## Adjusting the strain along [010] under uniaxial stress to set the maximum zone-centre phonon frequency without LO shift of Si2GeN4 (P2_1/m)

To determine at which strain along [010] under uniaxial stress the maximum zone-centre phonon frequency without LO shift of Si2GeN4 (P2_1/m) comes to 1015.77 cm⁻¹ (within 1.00 cm⁻¹), we performed a series of PBEsol calculations with the unnamed code. Runs can be carried out only at -2, -1, 0, +1 and +2 %, with no intermediate settings.

The first run, at 0 %, gives 1009.54 cm⁻¹. This falls below the target, so a second run at −2 % was needed to see which way to proceed, and it gives 1022.88 cm⁻¹. The linear estimate based on the last two runs is about −0.9 %, and the closest setting that can be used, −1 %, gives 1015.90 cm⁻¹. This agrees with the target of 1015.77 cm⁻¹ within the tolerance, and the search therefore ends here.